### Pressure needed for a given lattice parameter b in TiNbW2C4 (Pmm2)

Runs with PBEsol in GPAW are used to find the pressure at which TiNbW2C4 (Pmm2) reaches a lattice parameter b of 5.6136 Å. A deviation of up to 0.0030 Å is accepted. We can run at 0, 5, 10 and 15 GPa. No other settings are possible.

First run: at 10 GPa, the value is 5.5726 Å. So far the result is too low. Since pressure usually shortens the lattice parameters, the next run uses 5 GPa. The result is 5.5927 Å. A straight line through the last two runs reaches the target at about -0.2 GPa. The nearest available setting is 0 GPa. It gives 5.6138 Å. This result meets the target. The search stops after three runs.